## Tuning CdTe (P3_121) to a chosen in-plane stress by varying the biaxial strain in the (0001) plane

This search asks which biaxial strain in the (0001) plane gives CdTe (P3_121) an in-plane stress of 0.55 GPa, within 0.07 GPa. The calculations are done with MACE-MPA-0 in MACE. Runs can be done at -1.5, -0.75, +0.75 and +1.5 %, but not at any setting in between or beyond.

A first calculation at −0.75 % yields −0.39 GPa. So far the value is too low. Since more stretching needs more tensile stress, the next setting to try is +1.5 %, which gives 0.74 GPa. The runs at −0.75 % and +1.5 % fall on either side of the target. A run at +0.75 %, in between, gives 0.38 GPa. The search ends without a match. The neighbouring settings +0.75 % and +1.5 % give results on either side of 0.55 GPa, and neither falls within the tolerance. Closest is +0.75 %, at 0.38 GPa. Drawing a straight line between them puts the target at roughly +1.10 %.